The density of Fe2NiPt (Pmmm) as a function of the strain along [010] under uniaxial stress

Using VASP 6.6.1 with PBEsol, we search for the strain along [010] under uniaxial stress at which the density of Fe2NiPt (Pmmm) comes to 12.40 g/cm³ within 0.01 g/cm³. We can run calculations at -1.2, 0, +1.2 and +2.4 %, and at no other settings.

The first run, at 0 %, gives 12.49 g/cm³. So far the value is too high. Since stretching a crystal usually lowers its density, the next run moves to the side that this points to, with +2.4 %, and gives 12.38 g/cm³.

The target is now enclosed by the results at 0 % and +2.4 %. Trying +1.2 %, which lies between them, gives 12.44 g/cm³. Between +1.2 % and +2.4 %, which sit next to each other among the available settings, the result crosses the target of 12.40 g/cm³. Neither one falls within the tolerance, though, so the search stops without a match. +2.4 % comes closest with 12.38 g/cm³, and a straight line between the two would hit the target near +2.0 %.